Using GPAW with LDA, we calculate the effective electron mass of 12 crystals of space group C2/m that contain oxygen one at a time, until one reaches 0.23 mₑ within 0.02 mₑ.

Before starting, it helps to recall the minimum direct gap of the candidates, known from earlier calculations:

| candidate | minimum direct gap (eV) |
|---|---|
| Ge3SnO8 | 1.471 |
| ZnSnO3 | 0.946 |
| Si3GeO8 | 4.079 |
| Hf2SiGeO8 | 1.585 |
| Mg3Zn2O5 | 3.113 |
| Al2O3 | 5.054 |
| SiGe2SnO8 | 2.153 |
| CdSnO3 | 0.539 |
| SiGeSn2O8 | 1.653 |
| ScInCu2O4 | 1.370 |
| Ti3SnO8 | 1.663 |
| ZrHf3O8 | 3.763 |

To choose among the candidates, we use a trend seen in earlier results for crystals of space group C2/m that contain oxygen: those with a larger minimum direct gap mostly show a larger effective electron mass. For ZrHf3O8, the first crystal we calculate, the effective electron mass is 0.75 mₑ. Since the value is too high, the next candidate should have a smaller minimum direct gap. We take CdSnO3, with 0.539 eV, which gives 0.14 mₑ. The last two results give a linear estimate. The target should lie at a minimum direct gap of about 1.015 eV. Among those left, ZnSnO3 is closest at 0.946 eV. It yields 0.18 mₑ. From a linear estimate based on the last two runs, the target should lie at a minimum direct gap near 1.455 eV. The closest candidate left is Ge3SnO8, with 1.471 eV. Its result is 0.23 mₑ. Since this falls within the tolerance, this crystal is the answer, found after four runs.